### A search over shear strain between [001] and [010] for the wanted minimum direct gap of Al2Ga3InAs6 (C2)

Which shear strain between [001] and [010] brings the minimum direct gap of Al2Ga3InAs6 (C2) to 1.123 eV? We accept anything within 0.010 eV. To find out, we run HSE06@PBE in GPAW. The structures were relaxed beforehand. That was done with PBE. Nothing between the listed points is computed. The available settings are 0, +1.8, +3.6 and +5.4 %.

Start with +3.6 %. The value comes out at 1.032 eV. That is too low. One run does not tell us which way to go, so we try +5.4 %. It gives 0.923 eV. The last two runs define a straight line. That line reaches the target around +2.1 %. So we go to +1.8 %, which gives 1.118 eV. That is close enough to the target. The search took three runs.